Adjustment of pressure toward a set band gap for Sr2TiO4 (I4/mmm)

At which pressure does the band gap of Sr2TiO4 (I4/mmm) come to 2.11 eV, within 0.01 eV? This was answered with PBE calculations in CP2K. The calculations used structures relaxed beforehand with PBEsol. Runs were possible only at 0, 2, 4 and 8 GPa.

The first run, at 0 GPa, gave 2.02 eV.

Since the opening run sat at the edge of the available settings and came out too low, only one direction was left to search. 4 GPa followed and returned 2.06 eV.

A straight line through the two latest runs gave about 9.0 GPa for the target, so the next run was at 8 GPa, the closest available. It gave 2.10 eV.

The result fell inside the tolerance, so no further runs were made. The search took three runs.